Which of the crystals of the NiAs type had the wanted basal-plane thermal expansion coefficient at 300 K

We looked among 11 crystals of the NiAs type for one whose basal-plane thermal expansion coefficient at 300 K came to 15.96 ×10⁻⁶/K, within 0.40 ×10⁻⁶/K, calculating one candidate after another with PBEsol in Quantum ESPRESSO. Below are the candidates together with their bulk modulus, as found in earlier calculations.

| candidate | bulk modulus (GPa) |
|---|---|
| MoP | 238 |
| AlRu | 208 |
| AuSn | 91 |
| CdS | 83 |
| AlRh | 189 |
| VP | 187 |
| NiAs | 156 |
| AlAg | 106 |
| VAs | 159 |
| NiTe | 121 |
| TiAs | 128 |

The choice of candidates drew on a pattern seen earlier in crystals of the NiAs type: where the bulk modulus was higher, the basal-plane thermal expansion coefficient at 300 K was mostly smaller.

The calculation for NiAs, the first candidate, gave 10.38 ×10⁻⁶/K. That was too low, so the next candidate had a lower bulk modulus: CdS, with 83 GPa. It gave 16.33 ×10⁻⁶/K. This was the crystal in question, since its value lay within the tolerance of the target.